Among 9 crystals that contain scandium, I search for an effective hole mass of 0.463 mₑ within 0.040 mₑ, using PBE in VASP for one candidate after another.

I list below the minimum direct gap of each candidate, as known from earlier calculations.

\begin{tabular}{lrr}
\hline
candidate & structure & minimum direct gap (eV) \\
\hline
SrSc2HfO6 & R32 & 2.86 \\
ScTaO4 & P2\_1/c & 3.70 \\
ScNbSn2O6 & Amm2 & 2.46 \\
ScInSe3 & Cm & 0.56 \\
ScGaInN3 & P2\_1/m & 1.49 \\
Mg3Sc2N4 & C2/c & 1.80 \\
Sc2Al3InN6 & C2/m & 2.02 \\
Sc4Al2GaN7 & I4mm & 0.31 \\
ScGa2InO6 & P-3m1 & 2.11 \\
\hline
\end{tabular}

Earlier results for crystals that contain scandium show that those with a larger minimum direct gap mostly have a larger effective hole mass. I used this to choose among the candidates.

1. I start with Mg3Sc2N4, whose effective hole mass comes out at 0.520 mₑ.
2. The result is too high. I move to a smaller minimum direct gap and try ScGaInN3 (1.49 eV), which gives 0.634 mₑ.
3. Contrary to the rule of thumb, ScGaInN3 took the value further from the target. The minimum direct gap clearly does not decide everything, and I go on. To bring the value down, I pick ScInSe3, with a smaller minimum direct gap (0.56 eV), and get 0.440 mₑ.

This crystal meets the target of 0.463 mₑ, which ends the search.